**Matching a wanted minimum direct gap within crystals of three elements**

We want a crystal with a minimum direct gap of 6.8 eV, give or take 0.2 eV, from a set of 13 crystals of three elements. Each candidate gets its own r2SCAN+D3(BJ)-ATM calculation in the unnamed plane-wave code.

From earlier calculations, we already know the mean nearest-neighbour distance of every candidate. The table lists them.

| candidate | structure | mean nearest-neighbour distance (Å) |
|---|---|---|
| MgGeO3 | Cmcm | 1.9254 |
| HfGeO4 | F-43m | 1.7637 |
| HfSnO4 | Pmma | 1.9709 |
| YTaO4 | P2/c | 1.9722 |
| GeBiTe3 | P-31m | 2.6705 |
| WTeSe | P6_3mc | 2.6014 |
| InAgSe2 | I-42d | 2.6108 |
| HfTiO4 | P4/mmm | 2.1182 |
| SiGeO4 | Cmmm | 1.8003 |
| Li3PO4 | Pnma | 1.6794 |
| ScVO4 | I4_1/a | 1.8019 |
| SnSeS | P2/m | 2.6237 |
| Li3LaBi2 | P-3m1 | 2.9219 |

Earlier results for crystals of three elements show that those with a larger mean nearest-neighbour distance mostly have a smaller minimum direct gap. We use this to choose the next candidate. Candidate one is InAgSe2, which gives 0.4 eV. The last result sits below the target. Next comes Li3PO4, with its smaller mean nearest-neighbour distance of 1.6794 Å, and it gives 6.8 eV. This crystal meets the target, and we stop.